Ti2Cr2AlN3 (P6_3mc): steering its density of states near the Fermi level with the biaxial strain in the (0001) plane

At which biaxial strain in the (0001) plane does the density of states near the Fermi level of Ti2Cr2AlN3 (P6_3mc) reach 0.47 states/eV per atom, to within 0.01 states/eV per atom? Calculations with optB88-vdW in SIESTA answer the question. The atomic positions and cell shapes were taken from PBE relaxations done beforehand. The available runs cover -4.5, -3, -1.5 and 0 % and nothing in between.

Starting from -3 %, the calculation gives 0.54 states/eV per atom.

To see which way the value moves after a first result that is too high, we add a run at 0 % and obtain 0.47 states/eV per atom. With the target reached within the tolerance, no further runs are needed. In total the search took two runs.